PBE+D3 calculations with SIESTA locate the strain along [001] under uniaxial stress giving B2PN (Cm) a mean nearest-neighbour distance of 1.6258 Å (tolerance 0.0007 Å). The accessible settings are restricted to -2.4, -1.2, 0, +1.2 and +2.4 %.

A first calculation at 0 % yields 1.6219 Å.

The current value is too low, and stretching a crystal usually moves its atoms apart. The search therefore moves to +1.2 %, with 1.6254 Å.

This is within tolerance of the target, and no further runs are needed.